Target: a lattice parameter a of 3.8541 Å for Si3Ge (P3m1), within 0.0010 Å. To get there, the pressure is changed and each run is calculated in Quantum ESPRESSO 7.5 with PBEsol. Calculations are limited to 0, 0.5, 1 and 2 GPa.

The first setting tried is 0 GPa, which gives 3.8620 Å. So far the value is too high. Known from physics: pressure usually shortens the lattice parameters. Next run uses 1 GPa and gives 3.8474 Å. A straight line through the last two runs reaches the target at about 0.54 GPa. The nearest available setting is 0.5 GPa, which gives 3.8546 Å. With 3.8546 Å at 0.5 GPa, the search ends.